**Locating the strain along [0001] under uniaxial stress at which BaTiO3 (R3m) reaches a target volume per atom**

For BaTiO3 (R3m), we vary the strain along [0001] under uniaxial stress until the volume per atom matches 13.430 Å³ within 0.008 Å³. All runs use PBE in VASP 6.6.1. The available settings are limited to -1.5, -1, -0.5 and 0 %.

We start at 0 % and obtain 13.539 Å³.

The current value is too high. Since stretching a crystal usually gives it more volume, the next run uses -1 % and gives 13.429 Å³. The result meets the target of 13.430 Å³ within the tolerance, so the search stops after two runs.